Ionisation energy among sheets that contain iodine

We looked for a crystal among 15 sheets that contain iodine whose ionisation energy is 6.41 eV, with a tolerance of 0.04 eV. Each candidate was calculated in turn with HSE06@PBE in GPAW. Before these calculations, the crystal structures had been relaxed with r2SCAN+D3(BJ).

From earlier calculations we already know the band gap for every candidate. These values are shown here:

```
candidate          form  band gap (eV)
NbI2O          3 layers          1.672
PbI2           3 layers          3.011
MgZnI4         2 layers          2.907
SnPbI6     single layer          1.519
LaIO           2 layers          5.267
Mg3ICl5    single layer          6.149
MgI2           4 layers          4.557
HgI2       single layer          2.862
CdI2       single layer          3.326
YSbI6          2 layers          3.402
BiIO           3 layers          2.300
SbI3           2 layers          2.730
BiI3       single layer          3.291
BiSbI6     single layer          2.947
LaI3           2 layers          4.917
```

For sheets that contain iodine, a larger band gap usually goes along with a higher ionisation energy, based on earlier results. This helped us choose the next candidate.

1. The first candidate is MgI2, and its ionisation energy comes out as 6.96 eV.
2. The value is above the target, so we picked BiI3, which has a smaller band gap (3.291 eV). Its result is 6.98 eV.
3. This goes against the rule of thumb: BiI3 takes us further from the target. Clearly the band gap does not decide everything, so we continued. A smaller band gap should bring the value down, so we try NbI2O (1.672 eV) and find 5.48 eV.
4. The linear estimate from the last two results is a band gap of about 2.676 eV. We chose SbI3, the nearest of those left at 2.730 eV, and got 6.42 eV.

Since this is within the tolerance of the target, we can stop here.